Calculations with VASP 6.6.1 at the r2SCAN level were carried out candidate by candidate to find which of 12 films with (11-20) faces has an electron affinity of 2.86 eV within 0.04 eV. The band gap of each candidate is known from earlier calculations and is listed in the following table.

| candidate | crystal structure | film | band gap (eV) |
|---|---|---|---|
| SrGeTeO6(11-20) | P312 | 7.6 Å | 2.128 |
| InCdSbS(11-20) | R3m | 6.6 Å | 1.435 |
| GeSnTeSe(11-20) | R3m | 4.2 Å | 1.093 |
| GeSn2Te2Se(11-20) | P3m1 | 6.4 Å | 0.699 |
| Al4PN3(11-20) | P3m1 | 6.5 Å | 1.901 |
| LiNbO3(11-20) | R3c | 10.3 Å | 3.593 |
| Sn3TeSeS(11-20) | P3m1 | 6.4 Å | 0.596 |
| Ti2Pt2SiGe(11-20) | R3m | 8.3 Å | 0.163 |
| Al2O3(11-20) | R3m | 9.0 Å | 4.113 |
| Al2GaIn2As5(11-20) | R3m | 4.1 Å | 2.046 |
| Ge(11-20) | P6_3/mmc | 8.0 Å, H-capped | 1.694 |
| InP(11-20) | wurtzite | 6.3 Å | 1.563 |

Since earlier results for films with (11-20) faces show that a larger band gap mostly goes with a smaller electron affinity, the candidates are chosen with this in mind.

1. We began with LiNbO3(11-20), whose electron affinity comes out as 3.71 eV.
2. As the result is too high, Al2O3(11-20) was taken next because of its larger band gap, 4.113 eV, and it gives 2.85 eV.

The search therefore ends with this crystal, which is the one that was sought.